## Finding the pressure that gives Cs4Ge3S3 (Fmm2) the wanted lattice parameter c

For Cs4Ge3S3 (Fmm2), which pressure gives a lattice parameter c of 15.264 Å within 0.030 Å? Calculations with r2SCAN in VASP 6.6.1 answer this. We can run at 0, 0.5, 1 and 1.5 GPa and at no other setting.

First run, at 0 GPa: 15.888 Å. Current result: too high. From physics, pressure usually shortens the lattice parameters. So the search moves to 1 GPa. Result: 15.441 Å. A straight line through the last two runs reaches the target at about 1.40 GPa. The nearest available setting is 1.5 GPa. It gives 15.266 Å. The target was 15.264 Å. This result is within the tolerance, so the search stops.